## Searching crystals that contain tungsten for a given minimum direct gap

The question is which of 11 crystals that contain tungsten reaches a minimum direct gap of 0.635 eV, give or take 0.050 eV. Each candidate gets its own LDA calculation in GPAW 26.7.0. The atomic positions and cells were relaxed with rev-vdW-DF2 first.

We start from the mean atomic mass of each candidate, which is already known:

<table>
<tr><th>candidate</th><th>mean atomic mass (u)</th></tr>
<tr><td>W3MoSe6S2 (P3m1)</td><td>99</td></tr>
<tr><td>WMo3Te8 (P-6m2)</td><td>124</td></tr>
<tr><td>WMoTe3S (Pmc2_1)</td><td>116</td></tr>
<tr><td>WMoS4 (Pmma)</td><td>68</td></tr>
<tr><td>NbReW2Te8 (Pmm2)</td><td>139</td></tr>
<tr><td>WMo2O6 (P3m1)</td><td>52</td></tr>
<tr><td>WS2 (R3m)</td><td>83</td></tr>
<tr><td>HgWSeO6 (P-42_1m)</td><td>62</td></tr>
<tr><td>W2Mo2Te6SeS (Pm)</td><td>120</td></tr>
<tr><td>WMoTe2Se2 (P3m1)</td><td>115</td></tr>
<tr><td>W2SeS3 (P2/m)</td><td>90</td></tr>
</table>

In crystals that contain tungsten, the trend from earlier results is that the minimum direct gap is mostly smaller where the mean atomic mass is higher. We'll let that guide the choice. First up is WMo3Te8: 0.943 eV. The value being too high, the search turns to NbReW2Te8, which has a higher mean atomic mass (139 u). Its calculated value is 0.638 eV. This one meets the target of 0.635 eV within the tolerance, which makes it the crystal we were after.